A hunt through crystals that contain arsenic for a given band gap

There are 13 crystals that contain arsenic to choose from. We want one with a band gap of 0.302 eV, give or take 0.050 eV. Each candidate is calculated in turn with revTPSS in VASP. Before these calculations, the structures had been relaxed with PBEsol.

The mean atomic mass of every candidate is already known. The table lists it.

| candidate | structure | mean atomic mass (u) |
|---|---|---|
| Na3AsSe2S2 | P2_1 | 45.7 |
| Li2BiAsO6 | R3 | 39.4 |
| InBAsN | Pmm2 | 53.6 |
| Ga5As4P | R3m | 67.9 |
| RuPbAsP | P3m1 | 103.5 |
| In5SbAs4 | Cm | 99.6 |
| AlGaSbAs | Pm | 73.3 |
| Al2Ga2B3As7 | I-4m2 | 53.6 |
| Ga3In2As5 | I-4m2 | 81.3 |
| Al3Ga2AsP4 | R3m | 41.9 |
| InSbAsP | Pmm2 | 85.6 |
| Al4SbAs2P | R3m | 51.3 |
| AlGaInAs3 | Fdd2 | 72.7 |

The choice follows a trend seen in earlier results for crystals that contain arsenic. In these crystals, the band gap mostly falls as the mean atomic mass rises. A higher mean atomic mass usually means a smaller band gap.

For RuPbAsP, the first candidate, the band gap is 0.000 eV. To bring the value up, we need a lower mean atomic mass. InSbAsP has 85.6 u and gives 0.000 eV. Too low. AlGaSbAs has a lower mean atomic mass, namely 73.3 u, so it comes next. It gives 0.305 eV. So the search has found its crystal. It took three runs.